Which of 9 point defects in crystals that contain magnesium has a maximum gap near the Fermi level of 2.568 eV, within 0.070 eV? I calculate the maximum gap near the Fermi level candidate by candidate with r2SCAN in GPAW. Earlier calculations give the following distance to the site's neighbours for the candidates.

```
candidate,crystal structure,defect,mean distance to neighbours (Å)
MgHgTeSe,P3m1,25% Al,2.61
Mg2Si,antifluorite,"As-doped, cell of 24 atoms",2.82
MgZnCd2O4,Pm,"Y-doped, cell of 32 atoms",2.14
Mg7ZnO8,Cmmm,14.3% Au,2.27
MgGa2SnAs4,I-42m,"Tl-doped, cell of 32 atoms",2.67
MgZnO2,P3m1,25% Al,1.81
MgCd3Se2S2,Cmm2,"In-doped, cell of 32 atoms",2.61
MgAlInO4,Imma,"Hg-doped, cell of 28 atoms",2.25
Li2Mg2BiAs,P-4m2,25% Sn,2.84
```

I guide the choice by a trend seen in earlier results for point defects in crystals that contain magnesium: those with a larger distance to the site's neighbours mostly have a smaller maximum gap near the Fermi level. My first calculation is for Mg7ZnO8 with 14.3% Au. It gives 0.619 eV. The value is below the target. I move to MgZnO2 with 25% Al, whose distance to the site's neighbours is smaller (1.81 Å), and obtain 2.531 eV. This crystal is the one I was looking for, so the search ends here.